This entry searches 14 crystals of two elements for a transverse speed of sound of 3.02 km/s within 0.20 km/s, calculating one candidate at a time by PET-MAD-S 1.6 in UPET.

I list the candidates with their mean atomic mass, which is known in advance.

\begin{tabular}{lrr}
\hline
candidate & structure & mean atomic mass (u) \\
\hline
LaAs & rock salt & 107 \\
SiGe & Pmma & 50 \\
Ca3Al & Fm-3m & 37 \\
WAs2 & Pa-3 & 111 \\
Si3Sn & P3m1 & 51 \\
Ge7Pb3 & Cm & 113 \\
NiSi2 & fluorite & 38 \\
CaPd2 & cubic Laves & 84 \\
BN & wurtzite & 12 \\
RhRu3 & P-6m2 & 102 \\
MoB2 & P6\_3/mmc & 39 \\
GaSb & I-4m2 & 96 \\
CdAu4 & R-3m & 180 \\
PtGe4 & Ccce & 97 \\
\hline
\end{tabular}

In earlier results for crystals of two elements, crystals with a higher mean atomic mass mostly had a lower transverse speed of sound. I rely on this when picking the next candidate.

A first calculation, for SiGe, gives a transverse speed of sound of 3.50 km/s.

Too high. I therefore pick Si3Sn, whose mean atomic mass is higher at 51 u, and obtain 3.37 km/s.

That is too high, so I turn to a crystal with a higher mean atomic mass: CaPd2, whose mean atomic mass is 84 u. It gives 2.16 km/s.

The search ends without a match. From the results so far and the rule that guided the search, the wanted crystal should have a mean atomic mass between 51 u and 84 u, but none of the untried candidates falls in that range. The closest result was that of Si3Sn, at 3.37 km/s.